Among crystals that contain sulfur, a crystal with the right static permittivity

One of 11 crystals that contain sulfur is wanted with a static permittivity of 9.89, within 0.60. Candidates are calculated one at a time with PBE, using VASP. Previous calculations supply the starting point here, namely the band gap of each candidate:

```
candidate	band gap (eV)
Mg3Se2S (P3m1)	2.6
MgZn6CdS8 (P-42m)	2.0
Li8SeS3 (Pm-3m)	3.1
Mg4Se3S (Pm-3m)	1.9
Zn4SeS3 (P-43m)	1.7
Ti4SN4O (Cm)	1.8
LaBiS3 (P3m1)	1.6
NaCu3SO (R3m)	1.9
ZnS (zinc blende)	2.0
Mg3TeSeS (P3m1)	1.5
BeS (wurtzite)	3.7
```

Among crystals that contain sulfur, the band gap and the static permittivity tend to move in opposite directions in earlier results, so a larger band gap points to a lower static permittivity. This helps decide where to look. First in line is Li8SeS3, with a calculated static permittivity of 7.90. Since the value is below the target, the search moves to a crystal with a smaller band gap, namely Mg3Se2S (2.6 eV), which gives 7.12. The result for Mg3Se2S moved away from the target, against the rule of thumb, so the band gap is evidently not all that counts. The search goes on. Being too low, the result points towards a smaller band gap, so ZnS is tried next. Its band gap is 2.0 eV, and it yields 9.37. This is within the tolerance of the target value, so this crystal is the answer.